# Finding the biaxial strain in its plane that gives CdBr2 (single layer) the wanted film height

To find out at which biaxial strain in its plane the film height of CdBr2 (single layer) equals 3.20 Å within 0.01 Å, a series of PBE runs was made in CP2K. We only have calculations at -0.75, 0, +0.75 and +1.5 %, so those are the settings to choose from.

The search begins at +0.75 %, with a result of 3.13 Å. The target is higher than that, but one point isn't enough to know which way to go. A run at +1.5 % gives 3.10 Å. A linear estimate from the last two runs points to about -1.00 %. We use -0.75 %, the closest setting available, and get 3.19 Å. That is within the tolerance, so the search stops here.